Search among crystals that contain oxygen for a wanted band gap

Among 12 crystals that contain oxygen, we looked for a crystal with a band gap of 8.801 eV, within 0.200 eV. Each candidate was calculated separately with G0W0@PBEsol in VASP. Structural relaxation had been carried out earlier with r2SCAN, and the relaxed structures were used as given.

For all candidates, the mean atomic mass was available in advance, as listed in the following table.

```
candidate         structure  mean atomic mass (u)
ScNbO4                P-4m2                  33.6
LiNbO3                 Amm2                  29.6
CaTiO3     cubic perovskite                  27.2
CO2                  P3_121                  14.7
Ba2YNbO6              Fm-3m                  55.2
MgSiO3                  R-3                  20.1
InCu7O4                C2/m                  52.0
RbBrO3                  R3m                  42.7
CaZnC2O6                R-3                  22.5
SiO2                 C222_1                  20.0
CdGe2SnO7                C2                  44.4
ZrSiO4                 Cmmm                  30.6
```

For crystals that contain oxygen, earlier results had shown that the mean atomic mass and the band gap mostly moved in opposite directions, with a higher mean atomic mass giving a smaller band gap. We relied on this when choosing.

CO2 was taken first, and its band gap came out at 9.081 eV. Since the value was too high, the next candidate had a higher mean atomic mass. This was SiO2, with a mean atomic mass of 20.0 u, and it gave 8.704 eV. This crystal met the requirement, and no further candidates were checked.